### Matching a wanted Fermi velocity within crystals of space group P4/mmm that contain germanium

r2SCAN calculations in the unnamed plane-wave code, one candidate at a time, are used to find which of 13 crystals of space group P4/mmm that contain germanium has a Fermi velocity of 4.60 ×10⁵ m/s to within 0.20 ×10⁵ m/s.

Earlier calculations give the mean nearest-neighbour distance of each candidate:

| candidate | mean nearest-neighbour distance (Å) |
|---|---|
| CoNiGe2 | 2.523 |
| HgGeTeS | 2.861 |
| CuGeTeSe | 2.720 |
| InAg2Ge | 2.970 |
| VCu2Ge | 2.545 |
| HfTiGe2 | 2.654 |
| HfNbGe2 | 2.661 |
| ZrHfSiGe | 2.703 |
| TiRu2Ge | 2.620 |
| HfZn2Ge | 2.783 |
| ZrGeN2 | 2.285 |
| Pd2SiGe | 2.622 |
| ZrTaGe2 | 2.661 |

Earlier results for crystals of space group P4/mmm that contain germanium show that those with a larger mean nearest-neighbour distance mostly have a higher Fermi velocity. This guides the choice of the next candidate. The first candidate is CuGeTeSe. Its Fermi velocity comes out as 6.30 ×10⁵ m/s. The result is too high. Moving to a smaller mean nearest-neighbour distance, TiRu2Ge at 2.620 Å gives 3.56 ×10⁵ m/s. Below target. Next is ZrHfSiGe, with a larger mean nearest-neighbour distance of 2.703 Å: 4.53 ×10⁵ m/s. That is within the tolerance around the target of 4.60 ×10⁵ m/s, so this crystal is the answer. The search took three runs.